Search for the biaxial strain in the (001) plane that brings the minimum direct gap of Ge2CSO (Cc) to 1.53 eV, within 0.01 eV. The values are calculated with PBEsol in GPAW 26.7.0. A relaxation with PBE preceded these calculations. The set of possible settings is fixed. It consists of -1.5, -0.75, 0, +0.75 and +1.5 %.

First run: 0 %, giving 1.63 eV. The result exceeds the target. To find the direction, a second run is made at +0.75 %. Result: 1.58 eV. By a linear estimate the target lies near +1.50 %. The nearest setting available is +1.5 %. Result: 1.53 eV. The result is close enough to the target 1.53 eV. No further run is needed.

All runs are collected below. They appear in the order in which they were made.

| strain (%) | minimum direct gap (eV) |
|---|---|
| 0 | 1.63 |
| 0.75 | 1.58 |
| 1.5 | 1.53 |